For Na4H3F (Pm-3m), we look for the strain along [110] under uniaxial stress that gives a volume per atom of 13.29 Å³ within 0.01 Å³. Each run is a calculation with PBEsol in GPAW 26.7.0. Runs are available at -1, -0.5, 0, +0.5 and +1 % and at no other settings.

At +0.5 %, the calculation yields 13.33 Å³. Because the current value is too high and stretching a crystal usually gives it more volume, the setting is moved accordingly. The run at 0 % gives 13.29 Å³. This agrees with the target of 13.29 Å³ within the tolerance, which concludes the search after two runs.